## Tuning the band gap of Re2WSe3S3 (single layer) by biaxial strain in its plane

The question addressed here is at which biaxial strain in its plane the band gap of Re2WSe3S3 (single layer) equals 0.27 eV to within 0.01 eV. Calculations with PBE in GPAW are used to answer it. Structural relaxation preceded the calculations and was carried out with PBEsol. The available runs are restricted to the settings -2, -1, 0, +1 and +2 %.

The first run, at -2 %, gives 0.17 eV. Because the initial run was made at the extreme setting and its value was too low, the search could continue in one direction only. At -1 % the value is 0.21 eV. Moving further in the same direction, to 0 %, gives 0.26 eV, since the previous step was insufficient. With this result the target of 0.27 eV is met within the tolerance, and the search ends.